The question here is which of 9 crystals of space group P4/mmm reaches a longitudinal speed of sound of 3.14 km/s, within 0.10 km/s. Candidates are calculated one after the other with PET-MAD-S 1.6, using UPET.

The table below lists the volume per atom of each candidate, taken from earlier calculations.

```
candidate     volume per atom (Å³)
LaYP2                        25.41
ZrTaCN                       11.68
Al5RuW2                      14.79
TaW2Mo3                      16.17
Ti2RuMo                      15.21
CsSnI2Br                     45.08
NaSc2AgTe3Se                 25.70
NbPtRh2                      14.79
Al2PtRu                      13.69
```

Within crystals of space group P4/mmm, previous results show an opposite trend between the two properties: as the volume per atom increases, the longitudinal speed of sound mostly decreases. The next candidate is chosen with this in mind. For the first candidate, Al2PtRu, the calculation gives 5.69 km/s. That is above the target. The next candidate therefore has a larger volume per atom: NaSc2AgTe3Se, at 25.70 Å³, which gives 4.26 km/s. The last result is too high, so a crystal with a larger volume per atom is next: CsSnI2Br, whose volume per atom is 45.08 Å³. It gives 2.58 km/s. This search did not find a matching crystal in three runs. Its results, read together with the search rule, place the wanted volume per atom between 25.70 Å³ and 45.08 Å³. No untried candidate has a volume per atom within those bounds. The closest value obtained was 2.58 km/s, for CsSnI2Br.